We search 13 crystals that contain ruthenium for a density of states near the Fermi level of 0.719 states/eV per atom, within 0.040 states/eV per atom. One candidate is calculated at a time, with LDA in SIESTA. The crystal structures were relaxed with PBEsol before these calculations.

The table lists the mean atomic mass of each candidate. These values are already known.

```
candidate	structure	mean atomic mass (u)
Ru2SiGe	Pmn2_1	76
Co2RuSi6	I4/mmm	43
Co3Ni2IrRu2	Pmmm	86
CoNiRu2	P-6m2	80
YRhRu2Si2	Cmmm	75
SrCaTaRuO6	F-43m	51
Al2NiRu	P4/mmm	53
Ru6WMo	P-6m2	111
Ba2RuSnO6	P4/mmm	59
Ba2TaRuO6	P4/mmm	65
IrRu	WC type	147
Sr2RuSnO6	P4/mmm	49
Co2NiRu2	R3m	76
```

In earlier results for crystals that contain ruthenium, the mean atomic mass and the density of states near the Fermi level mostly rise together. A higher mean atomic mass points to a higher density of states near the Fermi level. This guides the search.

The first candidate is Ba2TaRuO6. Its density of states near the Fermi level comes out as 0.361 states/eV per atom.

Below the target, so we move to a higher mean atomic mass. Co3Ni2IrRu2 has 86 u and gives 1.388 states/eV per atom.

A straight line through the last two results puts the target at a mean atomic mass of about 72 u. Among those left, YRhRu2Si2 comes nearest (75 u). It gives 0.663 states/eV per atom.

Too low. We pick a candidate with a higher mean atomic mass, CoNiRu2 (80 u). The result is 1.155 states/eV per atom.

Above the target, so we move to a lower mean atomic mass. Ru2SiGe has 76 u and gives 0.709 states/eV per atom.

This crystal is the match. The search took five runs.